Task: find the biaxial strain in the (010) plane at which the volume per atom of FeCo2NiB4 (Pm) reaches 7.71 Å³, within 0.02 Å³. Calculations with PET-OMat-S in UPET 0.3.1 answer this. At -2, -1, 0, +1 and +2 % a run is possible, and at no other setting.

A first calculation at 0 % returns 7.83 Å³. Current value: too high. It is known that stretching a crystal usually gives it more volume. Accordingly, -1 % comes next and gives 7.76 Å³. Drawing a straight line through the last two results puts the target at about -1.7 %. The run at -2 %, the nearest setting, gives 7.68 Å³. With -2 % and -1 % adjacent and the target of 7.71 Å³ between their results, the search can go no further. Each misses the tolerance. The closer one is -2 %, giving 7.68 Å³. A line through both results meets the target at about -1.6 %.

Below, each run from the text above appears in sequence.

| strain (%) | volume per atom (Å³) |
|---|---|
| 0 | 7.83 |
| -1 | 7.76 |
| -2 | 7.68 |